# Thickness of a film with (11-20) faces and the ionisation energy of GaAlAs2 (R3m)

The task is to find the thickness of a film with (11-20) faces that brings the ionisation energy of GaAlAs2 (R3m) to 5.558 eV. A deviation of up to 0.010 eV is accepted. We use HSE06@PBE in GPAW 26.7.0. These calculations start from structures relaxed beforehand with PBE. The available settings are 4.1, 6.1, 8.1 and 10.2 Å. No others can be used.

We start at 8.1 Å. The result is 5.521 eV. This is too low. One run does not show which way to go. So a second run is made at 4.1 Å. It gives 5.834 eV. The target falls between the values at 4.1 Å and 8.1 Å. A run at 6.1 Å, in between, gives 5.558 eV. This is within the tolerance, and the search ends.